A hunt through crystals of space group I4/mmm that contain indium for a given mean nearest-neighbour distance

We have 9 crystals of space group I4/mmm that contain indium and want one with a mean nearest-neighbour distance of 2.84 Å, give or take 0.01 Å. Each candidate gets its own PET-OMAD-S calculation in UPET 0.3.1. The search can draw on the mean atomic mass, known for all candidates and listed below.

```
candidate,mean atomic mass (u)
Ba3In2Cl2O5,66.0
In2AgSn2,115.0
In2CuSn2,106.1
In5Te3S2,102.1
In3Sb2P,103.2
KGa2In2,81.6
GaIn2,99.8
Li3In,33.9
In2AuSn2,132.8
```

For crystals of space group I4/mmm that contain indium, earlier results link the two properties: where the mean atomic mass is higher, the mean nearest-neighbour distance is mostly larger too. That pattern steers the search.

First up is GaIn2, yielding 3.08 Å. Since the value lies above the target, we choose Ba3In2Cl2O5 for its lower mean atomic mass, 66.0 u. Its result is 2.44 Å. A straight line through the last two results puts the target at a mean atomic mass of about 87.1 u. Of the remaining candidates, KGa2In2 comes nearest with 81.6 u, and it gives 2.85 Å. With that, the search finds its crystal and ends.